The strain normal to the plane of La2Te2S (R-3m) was calculated with MACE at the MACE-MPA-0+D3(BJ) level for several values of the biaxial strain in the (0001) plane, until a value of -1.6 % was reached within 0.3 %. The search is limited to the values -3, -1.5, +1.5 and +3 %, at which calculations can be performed.

The first calculation, performed at -1.5 %, yielded 1.5 %.

The value obtained so far was too high. Since a crystal that is stretched in a plane usually gets thinner across it, the search moved to +1.5 %, which gave -1.6 %.

This is within the tolerance, and the search was therefore ended.